So here's the problem: for Li2Se (antifluorite), what share of Li replaced by Na gives a band gap of 2.63 eV, to within 0.03 eV? We'll work it out with PBE+D3 calculations in CP2K 2026.2. The set of possible runs is limited to 0, 37.5, 50, 87.5 and 100 %.

Starting at 87.5 %, the result is 2.06 eV. That's under the target, and a single run doesn't show the direction. So we try 50 %, and that gives 2.53 eV. If we draw a straight line through the last two runs, it reaches the target at about 42 %. The nearest setting we can use is 37.5 %, and that gives 2.70 eV. Here we run out of settings. The target, 2.63 eV, falls between the results for 37.5 % and 50 %, which sit next to each other in the list, yet both miss the tolerance. The nearest is 37.5 % with 2.70 eV, and a linear estimate between them puts the target at roughly 43 %.